Among 13 crystals of two elements, one with a transverse speed of sound of 2.33 km/s (tolerance 0.09 km/s) is sought. The transverse speed of sound is calculated candidate by candidate using PET-MAD-S 1.6 in UPET 0.3.1. Known values of mean atomic mass for the candidates are as follows.

```
candidate,structure,mean atomic mass (u)
CoSi2,fluorite,38
Mg3Pd2,P-3m1,57
NbO2,rutile,42
NbCu5,P6_322,68
Ta2S5,Pbam,75
NbMo3,Immm,95
TiAl,P4/mmm,37
ScC,rock salt,28
TiAl5,P-3m1,30
TaN,rock salt,97
CdS2,Pa-3,59
Si9Sn,R3m,37
ZnCu,NiAs type,64
```

The choice is guided by earlier results for crystals of two elements: in these, the transverse speed of sound is mostly lower where the mean atomic mass is higher.

The first calculation, for CoSi2, gives a transverse speed of sound of 3.49 km/s. Since this lies above the target, the next candidate is ZnCu, with a higher mean atomic mass of 64 u. It gives 2.45 km/s. The last two results, joined by a straight line, reach the target at a mean atomic mass of approximately 67 u. The next candidate is therefore NbCu5 (68 u), giving 2.39 km/s. This is the crystal being sought, so the search ends here.